# Choosing the biaxial strain in the (0001) plane for a desired mean nearest-neighbour distance in AlGa2InSe6 (R3)

The mean nearest-neighbour distance of AlGa2InSe6 (R3) depends on the biaxial strain in the (0001) plane, and the task is to find the setting at which it equals 2.548 Å within 0.002 Å. All calculations use PET-MAD-S 1.6 in UPET. Only the settings -1.6, -0.8, 0, +0.8 and +1.6 % are available for the runs.

Starting at -1.6 %, the calculation returns 2.530 Å. So far the value is too low. Since stretching a crystal usually moves its atoms apart, the next setting should lie on the side that corrects this, and -0.8 % was chosen. It gave 2.539 Å.

A linear estimate from the last two points puts the target at roughly 0.00 %. The next run is therefore made at 0 %, the nearest available setting, and gives 2.548 Å. This is within the tolerance, and the search ends here after three runs.